Selecting from crystals of space group Pm that contain nitrogen by bulk modulus

I wanted to find which of 11 crystals of space group Pm that contain nitrogen has a bulk modulus of 190 GPa, within 5 GPa, calculating the bulk modulus for one candidate at a time with SevenNet-l3i5 in SevenNet. Earlier calculations provide the volume per atom for all candidates. I list them here.

```
candidate	volume per atom (Å³)
YSc6AlN8	11.655
Al2Ga2PN3	13.056
Nb3AlGa2N8	14.145
AlGa2BAs2N2	15.028
Nb3Al3N8	13.693
SiGeSnN4	13.207
YSc6GaN8	11.807
Nb2WCN2	11.631
YSc4AlIn2N8	12.023
Zr2HfTiN2	15.221
AlGaSb2N4	14.992
```

Earlier results for crystals of space group Pm that contain nitrogen show that those with a larger volume per atom mostly have a lower bulk modulus. I use this to guide the choice.

1. My first calculation was for AlGaSb2N4. It gave 75 GPa.
2. To bring the value up, I picked YSc4AlIn2N8, with a smaller volume per atom (12.023 Å³), and got 165 GPa.
3. The result is below the target. Next came Nb2WCN2, with a smaller volume per atom of 11.631 Å³, which gave 273 GPa.
4. A straight line through the last two results puts the target at a volume per atom of about 11.932 Å³. Of the remaining candidates, YSc6GaN8 comes nearest (11.807 Å³), and it gave 187 GPa.

This is the crystal the search was meant to find, and no further candidates need checking.